The aim here is to find the share of Se replaced by Te at which Zn3HgSe4 (Cm) has a density of 6.251 g/cm³, give or take 0.010 g/cm³, using calculations with PBEsol in VASP 6.6.1. The calculations can only be run at a fixed set of settings, however: 0, 25, 50, 75 and 100 %.

A first calculation at 75 % comes out at 6.348 g/cm³. Too high, then. Since one result says nothing about the direction of change, a further run follows at 100 %, producing 6.379 g/cm³. Since the result moved the wrong way, 25 %, on the opposite side, comes next, with 6.247 g/cm³. This falls within the tolerance of the target, and the search ends after three runs.

The table below lists every calculation described above, in the order in which it was carried out.

| share replaced (%) | density (g/cm³) |
|---|---|
| 75 | 6.348 |
| 100 | 6.379 |
| 25 | 6.247 |